Sought is the strain along [1-100] under uniaxial stress at which AlGa2P3 (P3m1) has a density of 3.51 g/cm³, within 0.01 g/cm³. Calculations with PBEsol in VASP are used. Runs are restricted to -2.4, -1.2, 0, +1.2 and +2.4 %, and no other settings can be used.

The first run, at 0 %, gives 3.55 g/cm³. It is known that stretching a crystal usually lowers its density. With the current value too high, +2.4 % was therefore chosen next, and 3.51 g/cm³ was obtained. This is within the tolerance, and the search ends.